The task is to find, among 12 films that contain antimony, a crystal whose ionisation energy is 9.357 eV to within 0.050 eV. Each candidate is calculated separately using VASP 6.6.1 with PBEsol. I start from earlier calculations, which give the mean nearest-neighbour distance for every candidate:

```
candidate           crystal structure                    film  mean nearest-neighbour distance (Å)
TlSbPBr(11-20)                    R3m                   7.9 Å                               2.7212
Li9BiSb2(001)                    Immm                  20.8 Å                               2.7752
InSb(110)                           –  9 Å, Sb at the surface                               2.8114
Al3Ga2Sb4P(11-20)                 R3m                   6.4 Å                               2.5639
LuScNi2Sb2(11-20)                 R3m                   8.6 Å                               2.5442
CdSnBiSb(11-20)                   R3m                   4.7 Å                               2.7741
Al3In2SbAs4(11-20)                R3m                   6.3 Å                               2.5047
KSbF6(001)                      Fm-3m                   4.5 Å                               1.9945
In3SbP2(100)                     Imm2                   8.6 Å                               2.5746
Al5Sb2P3(100)                   I-4m2                   8.1 Å                               2.4103
Sb2AsS2(110)                     C2/m                   3.7 Å                               2.4434
AlGaBSb3(11-20)                  P3m1                   4.1 Å                               2.4071
```

Earlier results for films that contain antimony indicate that the ionisation energy tends to be lower when the mean nearest-neighbour distance is larger, so I chose candidates with this in mind. First I calculated Al5Sb2P3(100), and the ionisation energy is 4.921 eV. Since the result is too low, I moved to KSbF6(001), whose mean nearest-neighbour distance is smaller at 1.9945 Å. The result is 9.373 eV. This is the crystal I was looking for, so the search ends after two runs.